The task was to find the biaxial strain in the (10-10) plane at which the volume per atom of Ta3V7Ge6 (P-62m) reached 15.342 Å³, within 0.040 Å³. This was determined with SevenNet-0 calculations in SevenNet 0.13.0. The calculations could be set up at 0, +1.5, +3 and +4.5 % and at no other settings.

The search started at 0 %, which gave 14.840 Å³.

It was known that stretching a crystal usually gives it more volume. As the current value was too low, the search moved to +3 %, which gave 15.321 Å³.

The tolerance was met, and the search ended here.